The task is to find which of 15 point defects in crystals that contain oxygen has a change in volume per atom of −12.243 %, within 0.500 %. The change in volume per atom is calculated for one candidate at a time, with PBEsol in VASP.

Each candidate already has a calculated distance to the site's neighbours. The values are as follows.

```
candidate  crystal structure                                                                defect  mean distance to neighbours (Å)
Nb2WMoO8                Pmmm                                                              12.5% As                           2.5576
Sr3Sc2O6              I4/mmm                                            Ba-doped, cell of 33 atoms                           2.6922
BaGeB2O6                 R-3                                                                25% Al                           1.7806
LaCuO2                  R-3m                                            Ni-doped, cell of 32 atoms                           1.7596
SiGeO4               P-42_1m                                                               3.12% N                           1.8636
RbTlO                 P4/nmm                                             N-doped, cell of 24 atoms                           2.0306
ScAlO3                   R3c                                                                25% Pb                           2.3223
Lu2O3                  P-3m1  Pb-doped, −1.5% biaxial strain in the (0001) plane, cell of 30 atoms                           2.4289
CdSO4                 Pmn2_1                                             P-doped, cell of 24 atoms                           2.1098
AlGaO3                   R32                                                              12.5% Zn                           2.0516
SnO2                P4_2/mnm                                             P-doped, cell of 24 atoms                           2.3864
SiO2                P4_32_12                                                                 25% B                           1.4569
LaBiO3                   R3c                                            Pb-doped, cell of 30 atoms                           2.3876
TiTeO                   P3m1                                            Fe-doped, cell of 27 atoms                           2.2617
CaAgPO4                 Cmcm                                            Cd-doped, cell of 28 atoms                           2.4529
```

Earlier results cover point defects in crystals that contain oxygen. In them, a larger change in volume per atom usually accompanies a larger distance to the site's neighbours. That trend guides which candidate comes next.

A first calculation for Ba-doped Sr3Sc2O6 gives 1.643 %.

The result is too high. Next comes N-doped RbTlO, with a smaller distance to the site's neighbours of 2.0306 Å. Its value is −1.767 %.

This lies above the target. The search moves to a smaller distance to the site's neighbours. The candidate is Ni-doped LaCuO2 (1.7596 Å), and it gives −0.102 %.

Against the rule of thumb, Ni-doped LaCuO2 moved the value away from the target. The distance to the site's neighbours does not settle everything. The search carries on. The next candidate is SiO2 with 25% B, selected for its smaller distance to the site's neighbours of 1.4569 Å, since the previous value was too high. Its result is −12.518 %.

This is the crystal sought. The search is complete.